# Finding the strain along [1-100] under uniaxial stress that gives MoS2 (R3m) the wanted volume per atom

The target is a volume per atom of 18.232 Å³ for MoS2 (R3m), within 0.020 Å³, and the setting to be found is the strain along [1-100] under uniaxial stress. All runs use rVV10 in VASP. Runs are possible at -2, -1, 0, +1 and +2 % and at no other setting.

Starting at 0 %, the calculation gives 18.434 Å³. The value so far is too high. Since stretching a crystal usually gives it more volume, the next run moves to −1 %, which gives 18.326 Å³. The straight line through the last two points crosses the target at about −1.9 %. Running at −2 %, the closest available setting, gives 18.230 Å³. That is within the accepted range of the target, so the search finishes here.